# Setting the volume per atom of Ni4SiGe (P-6m2) by pressure

This memo records a search for the pressure at which Ni4SiGe (P-6m2) has a volume per atom of 11.25 Å³, within 0.03 Å³, using PET-OMat-S in UPET 0.3.1. Runs are available only at the following settings: 0, 3, 6, 9 and 12 GPa.

A first calculation at 9 GPa returns 10.92 Å³.

The current value is too low. Since pressure lowers the volume per atom, the next run uses 6 GPa. It gives 11.07 Å³.

By a linear estimate, the target lies at about 2.4 GPa. Running at the nearest available setting, 3 GPa, gives 11.23 Å³.

This satisfies the tolerance, so no further runs are needed. Total: three runs.